Data on HfN (NiAs type): strain along [0001] under uniaxial stress and the resulting mean nearest-neighbour distance

The question is which strain along [0001] under uniaxial stress gives HfN (NiAs type) a mean nearest-neighbour distance of 2.255 Å, within 0.001 Å. It is answered by calculations with PBEsol, carried out in VASP. Calculations are available only at the following settings: -1.2, 0, +1.2 and +2.4 %.

A first calculation at -1.2 % gives 2.241 Å. It is known that stretching a crystal usually moves its atoms apart. With the current value too low, the next run therefore uses 0 % and returns 2.248 Å. The last two runs, joined by a straight line, point to about +1.2 %. The nearest setting that can be used is +1.2 %, giving 2.254 Å. This is within the tolerance, and the search ends after three runs.